**Which of the films with (110) faces meets a set electron affinity**

Using VASP with PBEsol, we calculate the electron affinity of 12 films with (110) faces one at a time, until one reaches 5.8 eV within 0.1 eV. Known values of the mean nearest-neighbour distance, taken from earlier calculations, are given for all candidates in the table.

```
candidate      crystal structure                    film  mean nearest-neighbour distance (Å)
BC2N(110)                 P222_1                   7.7 Å                               1.4411
Rb3I2Br(110)              P4/mmm                   6.0 Å                               3.5535
In5As3P2(110)                  –  11 Å, P at the surface                               2.5824
CdS(110)             zinc blende                  18.6 Å                               2.4992
LiInO2(110)             I4_1/amd                   9.2 Å                               2.0051
ZnSe(110)            zinc blende                   4.0 Å                               2.3645
BPC2(110)                 P222_1                  11.4 Å                               1.6459
TlCuSe2(110)               I-42d                   4.1 Å                               2.3890
Mg3ZnO4(110)              P4/mmm                  10.6 Å                               2.0976
In2AsP(110)                I-42d                   4.2 Å                               2.5183
PbTe(110)              rock salt                  13.6 Å                               3.0653
SnSiO4(110)               C222_1                  15.3 Å                               1.6920
```

The choice is guided by earlier results for films with (110) faces: where the mean nearest-neighbour distance is larger, the electron affinity is mostly smaller.

The first candidate is In5As3P2(110), with an electron affinity of 4.4 eV.

Below target, so we choose a smaller mean nearest-neighbour distance. SnSiO4(110) (1.6920 Å) gives 5.8 eV.

That matches the target of 5.8 eV, and the search among crystals stops here.